Target: mean nearest-neighbour distance of LiCl (wurtzite) equal to 2.3596 Å within 0.0002 Å, varying thickness of a film with (11-20) faces. Method vdW-DF-cx, code SIESTA. There are no runs outside 5.9, 7.9, 9.8 and 11.8 Å, so intermediate settings cannot be checked.

The initial calculation at 9.8 Å gives 2.3697 Å. Above the target, and one run cannot tell which way to move. At 11.8 Å: 2.3736 Å.

Reversing direction to 7.9 Å gives 2.3602 Å. The change was in the right direction but too small. A run at 5.9 Å gives 2.3596 Å. This meets the target within the tolerance. Total: four runs.